**Matching a target refractive index within a set of crystals that contain oxygen**

We want to find, among 12 crystals that contain oxygen, one whose refractive index is 1.812 to within 0.010. Each candidate is calculated in turn with r2SCAN in the unnamed code.

Earlier calculations already give the band gap of each candidate, as listed in the table below.

<table>
<tr><th>candidate</th><th>band gap (eV)</th></tr>
<tr><td>Lu2SO2 (Ima2)</td><td>2.7</td></tr>
<tr><td>Ca2CdO3 (P-3m1)</td><td>3.0</td></tr>
<tr><td>TaHO3 (R-3c)</td><td>2.9</td></tr>
<tr><td>La2SiGeO7 (Cm)</td><td>4.9</td></tr>
<tr><td>Sr2SiO4 (I4/mmm)</td><td>4.7</td></tr>
<tr><td>SrO (rock salt)</td><td>3.8</td></tr>
<tr><td>La2C2SO (Cm)</td><td>2.5</td></tr>
<tr><td>Ba3Nb2ZnO9 (P-3m1)</td><td>3.4</td></tr>
<tr><td>Ba2TiSnO6 (Fm-3m)</td><td>3.4</td></tr>
<tr><td>NbAl2SbO8 (Cm)</td><td>3.8</td></tr>
<tr><td>La2CdSiO6 (R-3)</td><td>4.4</td></tr>
<tr><td>MgTiZnSnO6 (R3)</td><td>3.3</td></tr>
</table>

Earlier results for crystals that contain oxygen show that those with a larger band gap mostly have a lower refractive index, and this guides which candidate to try next.

The search begins with Ca2CdO3, at 1.998. Because the result is too high, we choose SrO next, whose band gap of 3.8 eV is larger. Its value is 1.875. Fitting a straight line through the two most recent results gives a band gap of about 4.2 eV, and the nearest remaining candidate, La2CdSiO6 at 4.4 eV, yields 2.120. Contrary to the rule of thumb, La2CdSiO6 takes us further from the target, which shows that the band gap alone does not decide the outcome. We carry on from here. Because the result is too high, we choose La2SiGeO7 next, whose band gap of 4.9 eV is larger. Its value is 1.807. This crystal meets the tolerance, and the search closes after four runs.